### Screening crystals that contain bismuth by formation energy

The aim is to find, among 15 crystals that contain bismuth, a crystal whose formation energy is -2.0516 eV/atom within 0.1000 eV/atom. We calculate one candidate after another, using MACE-MPA-0 in MACE.

The table below gives the volume per atom for each candidate, as obtained in earlier calculations.

```
candidate               volume per atom (Å³)
LaAl2BiO6 (P-3m1)                     13.391
Ce2AlBiO6 (P4/mmm)                    13.972
B3BiO6 (C2)                           12.288
ScGaBi2O6 (R3)                        13.477
Ge2Bi2Te5 (Cm)                        33.739
GaBi5 (P-62m)                         30.220
NaTi2BiO6 (C2/m)                      15.939
ScBiO3 (P4mm)                         15.280
Sr4Pd8BiSbAs4P2 (I4mm)                21.026
AuPdBi8 (C222)                        29.613
GaAg2BiO4 (P-3m1)                     15.496
KSn2BiO6 (C2/m)                       18.620
GaBiO3 (I4/mcm)                       11.978
MnPtBi (P4_2/mmc)                     22.119
PrBi2IO4 (P4/mmm)                     19.657
```

Previous results for crystals that contain bismuth point to a simple trend, in which those with a larger volume per atom mostly also have a higher formation energy. The choice of candidates follows this trend.

For the first candidate, Ce2AlBiO6, the calculation gives -2.3973 eV/atom. To bring the result up, we choose NaTi2BiO6, whose volume per atom is larger at 15.939 Å³. The calculation gives -2.5680 eV/atom. The result for NaTi2BiO6 moved away from the target, against the rule of thumb, so the volume per atom is not all that counts. We carry on with the search. To bring the result up, we choose PrBi2IO4, whose volume per atom is larger at 19.657 Å³. The calculation gives -2.0433 eV/atom. With -2.0433 eV/atom, PrBi2IO4 meets the target of -2.0516 eV/atom, and the search ends after three runs.